Adjusting pressure to reach a target lattice parameter c in Zr2Co2SbP (R3m)

At which pressure does Zr2Co2SbP (R3m) have a lattice parameter c of 20.783 Å, to within 0.020 Å? Calculations with SevenNet-l3i5 in SevenNet are used to answer this. Runs are possible only at the following settings: 0, 1.5, 3 and 4.5 GPa.

A first run at 0 GPa comes out at 20.908 Å. The value so far is too high. Because pressure usually shortens the lattice parameters, the next run uses 1.5 GPa, which gives 20.828 Å. Using a straight line through the two latest results gives about 2.3 GPa, and the run at 3 GPa, the nearest setting, gives 20.752 Å. At this point the search stops with no setting inside the tolerance. For the neighbours 1.5 GPa and 3 GPa the results enclose 20.783 Å, and the nearer one is 3 GPa, with 20.752 Å. Drawing a straight line between the two results gives about 2.4 GPa for the target.

Listed here, in the order they were made, are all the runs covered in this report.

| pressure (GPa) | c (Å) |
|---|---|
| 0 | 20.908 |
| 1.5 | 20.828 |
| 3 | 20.752 |